Which of 11 crystals of three elements has a transverse speed of sound of 3.53 km/s, within 0.10 km/s? Calculations with PET-OMat-S+D3(BJ) in UPET 0.3.1 are run for one candidate at a time.

The volume per atom of every candidate is known from earlier calculations. The following table collects these values.

| candidate | structure | volume per atom (Å³) |
|---|---|---|
| LaYCl6 | P-6 | 24.63 |
| TiCoBi | half-Heusler | 17.61 |
| Na2Se2S | Cmc2_1 | 22.75 |
| TaVO4 | R-3m | 9.94 |
| Cd2AsI | R3m | 33.04 |
| MgCdSe2 | R3m | 27.27 |
| In2BN3 | Cmc2_1 | 11.44 |
| InAgBr4 | P2_1/c | 28.79 |
| Mg3ZnO4 | Pm-3m | 9.50 |
| MnHgTe2 | Cm | 32.44 |
| CsKSe3 | Cm | 33.74 |

In crystals of three elements, the transverse speed of sound and the volume per atom have mostly varied in opposite directions in earlier results. The search relies on this tendency when choosing candidates.

MgCdSe2 is calculated first. The result is 1.81 km/s. This result is too low. A crystal with a smaller volume per atom is taken next. This is TiCoBi, with a volume per atom of 17.61 Å³, and it gives 2.57 km/s. The value falls short of the target, so the search moves to a smaller volume per atom. The next candidate, TaVO4, has 9.94 Å³. It yields 3.81 km/s. Fitting a straight line through the last two results points to a volume per atom of about 11.67 Å³. In2BN3 is the closest candidate left, at 11.44 Å³, and gives 3.68 km/s. The search ends without a match. The results so far and the rule that guided the search put the volume per atom of the wanted crystal between 11.44 Å³ and 17.61 Å³. None of the untried candidates falls in that range. The closest result was that of In2BN3, at 3.68 km/s.